The task is to find, among 12 crystals that contain aluminium, one whose elastic constant C12 is 61 GPa to within 8 GPa. Each candidate is calculated in turn with MACE-MPA-0 in MACE.

The table below lists the volume per atom of each candidate, taken from earlier calculations.

<table>
<tr><th>candidate</th><th>structure</th><th>volume per atom (Å³)</th></tr>
<tr><td>SrAlSn</td><td>P6_3/mmc</td><td>28.71</td></tr>
<tr><td>Al2GaIn3Sb6</td><td>P-4m2</td><td>32.83</td></tr>
<tr><td>Al3CoAg</td><td>P3m1</td><td>15.48</td></tr>
<tr><td>AlCu6Rh</td><td>P-6m2</td><td>12.57</td></tr>
<tr><td>AlInBN3</td><td>P3m1</td><td>10.66</td></tr>
<tr><td>Al2Pt</td><td>antifluorite</td><td>17.40</td></tr>
<tr><td>AlGaSe3</td><td>R3c</td><td>21.59</td></tr>
<tr><td>Zr2AlRh4Sb</td><td>R-3m</td><td>16.81</td></tr>
<tr><td>Sc2AlGa3N6</td><td>P31m</td><td>12.36</td></tr>
<tr><td>RbAlCuN2</td><td>P-4m2</td><td>16.94</td></tr>
<tr><td>TaAl2Ni</td><td>I-4m2</td><td>14.76</td></tr>
<tr><td>Al3In2As3N2</td><td>R3m</td><td>20.11</td></tr>
</table>

For crystals that contain aluminium, earlier results give a useful rule: the volume per atom and the elastic constant C12 mostly move in opposite directions, so a larger volume per atom points to a lower elastic constant C12. We let this guide the search.

We begin with Al2Pt, which gives 100 GPa. The result is above the target, so the next candidate should have a larger volume per atom. We take Al3In2As3N2, whose volume per atom is 20.11 Å³, and get 99 GPa. Since we are above the target, we move to a larger volume per atom. The candidate is AlGaSe3 (21.59 Å³), and it gives 61 GPa. So this crystal fits the target within the tolerance, and we stop here.